**Search of gallium-doped crystals that contain sulfur for a set value of substitution energy**

A substitution energy of -0.41 eV, to within 0.08 eV, is sought among 13 gallium-doped crystals that contain sulfur. Each candidate in turn is calculated with PBEsol in the unnamed code.

The table below gives the distance to the site's neighbours of each candidate, taken from earlier calculations.

| candidate | crystal structure | defect | mean distance to neighbours (Å) |
|---|---|---|---|
| TiSnS4 | Imma | Ga-doped, cell of 36 atoms | 2.479 |
| Zn7TeSe2S4 | R3m | Ga-doped, cell of 42 atoms | 2.532 |
| CuSbS2 | Pnma | Ga-doped, cell of 32 atoms | 2.213 |
| Mg2Zn4Te3S3 | Cm | Ga-doped, cell of 36 atoms | 2.524 |
| CoSbS | Pmn2_1 | Ga-doped, cell of 24 atoms | 2.558 |
| Cd4TeS3 | R-3m | Ga-doped, cell of 32 atoms | 2.615 |
| MgCu2SiS4 | Pmn2_1 | Ga-doped, cell of 32 atoms | 2.267 |
| CdS | wurtzite | Ga-doped, cell of 36 atoms | 2.376 |
| HfSn3SeS7 | R3m | Ga-doped, cell of 48 atoms | 2.510 |
| SiSnSe2S2 | C2 | Ga-doped, +3% biaxial strain in the (001) plane, cell of 30 atoms | 2.342 |
| Co2CuS4 | spinel | Ga-doped, cell of 28 atoms | 2.294 |
| Ag2GeS3 | Cmc2_1 | Ga-doped, cell of 36 atoms | 2.292 |
| ZnCu2GeS4 | I-42m | Ga-doped, cell of 40 atoms | 2.285 |

For gallium-doped crystals that contain sulfur, previous results indicate that the distance to the site's neighbours and the substitution energy tend to rise together, a larger distance to the site's neighbours mostly accompanying a higher substitution energy. The next candidate is chosen with this in mind.

The search starts with Ga-doped TiSnS4, which gives 0.23 eV. The result is above the target, which points to a crystal with a smaller distance to the site's neighbours. Ga-doped CdS, whose distance to the site's neighbours is 2.376 Å, gives 0.74 eV. The value for Ga-doped CdS departs from the target, contrary to expectation from its distance to the site's neighbours. Other factors play a part, and the search proceeds. Since the result exceeds the target, Ga-doped CuSbS2 is chosen next for its smaller distance to the site's neighbours of 2.213 Å. Its value is -0.38 eV. This crystal matches the target within the tolerance and is the one sought.